In this section I look for the strain along [010] under uniaxial stress that brings the volume per atom of Li7Sn2 (Cmmm) to 17.59 Å³, within 0.01 Å³, with calculations done in VASP 6.6.1 at the r2SCAN level. Only the settings 0, +0.5, +1 and +1.5 % were available for the runs.

The search begins at 0 %, where the result is 17.51 Å³.

Physics gives a clear hint here: stretching a crystal usually gives it more volume. With the value too low, the next setting to try was +0.5 %, and it produced 17.58 Å³.

This value is sufficiently close to the target, and so no further runs were needed.